Our target is a shear modulus of 74.85 GPa, within 3.00 GPa, among 13 crystals that contain gallium. Candidates are calculated one at a time with SevenNet-l3i5 in SevenNet.

For reference, the table below lists the formation energy of each candidate, taken from earlier calculations.

| candidate | formation energy (eV/atom) |
|---|---|
| ScGaO3 (R32) | -2.6332 |
| Al5GaSb5As (Pm) | -0.2040 |
| Nb5Ga2W (P-4m2) | -0.1758 |
| GaHgSbS (R3m) | -0.2156 |
| Al3Ga3Ni2Pt2 (Pm) | -0.6749 |
| YSc2GaN4 (R-3m) | -1.3729 |
| GaN (zinc blende) | -0.5065 |
| GaInBiP (Cm) | -0.0926 |
| AlGaSbP (R3m) | -0.2363 |
| SrGa2Ge2O8 (P-3) | -2.0016 |
| YScGa4N6 (Cm) | -0.8448 |
| Ga2Ge2O7 (C2/c) | -1.7167 |
| AlGa2P2N (Imm2) | -0.4319 |

In earlier results for crystals that contain gallium, candidates with a higher formation energy mostly had a lower shear modulus, so we let the formation energy steer the search.

We begin with Al5GaSb5As, whose shear modulus comes out at 17.91 GPa. Being below the target, this calls for a candidate with a lower formation energy. SrGa2Ge2O8, at -2.0016 eV/atom, gives 29.73 GPa. The value lies below the target, so we move to ScGaO3, whose lower formation energy of -2.6332 eV/atom should help. It gives 74.55 GPa. This is within the tolerance of the target value, so this crystal is the one we were looking for, found after three runs.